Search for the biaxial strain in the (001) plane that brings the volume per atom of Al5Co4Ni (P4/m) to 11.706 Å³, within 0.009 Å³. The values are calculated with PBE in GPAW 26.7.0. The calculations can be done at -3.6, -2.4, -1.2 and 0 % and at no other setting.

Start at 0 %. Result: 11.788 Å³.

Because stretching a crystal usually gives it more volume and the current value is too high, the next setting to try is -1.2 %. This yields 11.706 Å³.

That meets the tolerance, and the search stops after two runs.